We want to find the thickness of a film with (110) faces at which MgNiBi (half-Heusler) has a density of states near the Fermi level of 0.506 states/eV per atom, give or take 0.020 states/eV per atom. The runs use PBE in GPAW. The settings available for a run are 4.4, 6.7, 8.9 and 11.1 Å, and nothing in between.

Running at 4.4 Å first, we obtain 0.803 states/eV per atom. With the first run at the end of the range already too high, every remaining candidate lies on one side. The workflow picks 6.7 Å and obtains 0.715 states/eV per atom. The direction is right and the step was too short. Going on to 11.1 Å, we get 0.494 states/eV per atom. The result falls within the tolerance, which completes the search.